### Finding a crystal with a given transverse speed of sound among crystals of four elements

Which of 12 crystals of four elements comes to a transverse speed of sound of 4.227 km/s, within 0.080 km/s, is found by calculating the candidates one after another with PET-OMAD-S in UPET. To guide the choice, the table below gives the mean atomic mass of each candidate, which is known in advance.

```
candidate	structure	mean atomic mass (u)
Sc3ZrB2C4	Amm2	29.6
VWAsC	R3m	80.4
TaNb2W3C5	Cm	88.9
CuAu3Sn2Sb2	P2	141.9
HfTiCN	P3m1	63.1
Ga2In4As3N3	P3m1	72.1
In2CuAsS2	I-4m2	72.0
Ti2Nb2PdSi3	Pmmm	59.0
Ag2AsPN4	I-4	47.2
TaNb2MoC2	P3m1	81.1
Nb3VC2N2	R3m	47.7
Ta4NbVN6	P-6	79.3
```

Among crystals of four elements, a higher mean atomic mass has mostly gone together with a lower transverse speed of sound in earlier results, and the search makes use of this.

Starting with TaNb2MoC2, we find a transverse speed of sound of 2.843 km/s. To bring the value up toward the target, we take Sc3ZrB2C4, with a lower mean atomic mass of 29.6 u. Its result is 4.210 km/s. This is close enough to the target of 4.227 km/s, so this crystal is the one the search was looking for, found after two runs.